8 crystals of space group Pa-3 are candidates. Goal: transverse speed of sound 2.136 km/s within 0.060 km/s. The transverse speed of sound of each is computed in turn with PET-OMat-S+D3(BJ) in UPET 0.3.1. Previously calculated volumes per atom of the candidates are as follows.

```
candidate  volume per atom (Å³)
SrTe2                      39.8
AlAs                       20.8
TlHO2                      10.8
CaTe2                      34.7
GaAs                       21.0
AlHO2                       6.8
BeTe2                      22.1
MgTe2                      28.4
```

Guide for the choice: in earlier results on crystals of space group Pa-3, those with a larger volume per atom mostly had a lower transverse speed of sound.

The first candidate is SrTe2, with a transverse speed of sound of 0.940 km/s.

The value is too low. CaTe2, with a smaller volume per atom of 34.7 Å³, comes next and gives 1.460 km/s.

A straight line through the last two results puts the target at a volume per atom of about 28.1 Å³. Nearest among those left: MgTe2 (28.4 Å³), giving 2.176 km/s.

This crystal matches the target of 2.136 km/s. The search ends after three runs.